**Selecting a crystal with a set volume per atom from crystals of space group P-3m1**

Among 13 crystals of space group P-3m1, the workflow seeks one with a volume per atom within 0.7 Å³ of 20.8 Å³, calculating the volume per atom with PET-OMat-S+D3(BJ) in UPET 0.3.1 for one candidate at a time.

Known mean atomic mass for all candidates:

| candidate | mean atomic mass (u) |
|---|---|
| Lu2SeS2 | 99 |
| Bi3Te2Se | 160 |
| BaMg2P2 | 50 |
| SrMg2As2 | 57 |
| Bi2SO2 | 96 |
| MoTeS | 85 |
| MgMn2O8 | 24 |
| Hf2CN4 | 61 |
| W2SeS3 | 90 |
| BiTe | 168 |
| ZrW2O8 | 53 |
| W2TeSe3 | 122 |
| Pt3SnS8 | 80 |

For crystals of space group P-3m1, the volume per atom is mostly larger where the mean atomic mass is higher, according to earlier results. The next candidate is chosen on this basis.

Starting with Pt3SnS8, the result is 18.6 Å³.

Too low. A candidate with a higher mean atomic mass is next, Bi2SO2 (96 u), which gives 18.3 Å³.

Bi2SO2 runs against the heuristic: its result lies further from the target. Other factors than mean atomic mass matter, so the search continues. To raise the result, W2TeSe3 is tried, with a higher mean atomic mass of 122 u. It gives 21.0 Å³.

This is the crystal being looked for. The search ends after three runs.